This brief searches 15 films that contain phosphorus for an electron affinity of 2.979 eV within 0.070 eV. Candidates are calculated one by one with PBE in the unnamed code. Earlier calculations give the following band gap for each candidate.

```
candidate,crystal structure,film,band gap (eV)
Ga3InP4(11-20),P3m1,5.9 Å,1.15
InB3Sb2P2(11-20),R3m,3.7 Å,0.95
Al3In3Sb2AsP3(10-10),P31m,18.9 Å,0.42
AlGaIn2P4(010),Cm,4.0 Å,1.97
Al2Ga2AsP3(010),Cm,5.9 Å,0.50
Al6SbAs3P2(010),Cm,6.1 Å,0.85
ScPO4(100),I-4,5.7 Å,4.75
Ga5InAs3P3(10-10),P31m,12.0 Å,1.27
AlGa2AsP2(010),–,"12 Å, As at the surface",1.10
LiZnP(110),half-Heusler,10.2 Å,1.19
K4ZnP2(11-20),R-3m,11.3 Å,0.56
In2SbP(11-20),P3m1,8.9 Å,0.98
AlGaPN(11-20),R3m,3.5 Å,0.74
Ga2SbP(11-20),R3m,6.2 Å,0.19
Al3InSb2P2(010),Cm,8.4 Å,1.12
```

Earlier results suggest that, within films that contain phosphorus, the electron affinity is mostly smaller where the band gap is larger. This informs the next choice. Starting with Al2Ga2AsP3(010), the calculated electron affinity is 4.977 eV. As the value is above the target, ScPO4(100) is chosen next for its larger band gap of 4.75 eV. It yields 2.994 eV. The result is close enough to the target, and the search among crystals stops here.